Biaxial strain in the (0001) plane required for a target mean nearest-neighbour distance in Nb2C (CdI2 type)

The biaxial strain in the (0001) plane that brings the mean nearest-neighbour distance of Nb2C (CdI2 type) to 2.2195 Å ± 0.0010 Å is sought, using PBE in Quantum ESPRESSO. The available settings are limited to 0, +0.8, +1.6 and +2.4 %. No other values can be run.

The search begins at 0 %, with a result of 2.1986 Å. The current value is too low, and stretching a crystal usually moves its atoms apart. The search therefore moves to +1.6 %. The result there is 2.2130 Å. The last two runs, joined by a straight line, meet the target at roughly +2.32 %. The next run is at +2.4 %: 2.2202 Å. This is close enough to 2.2195 Å. The search is complete.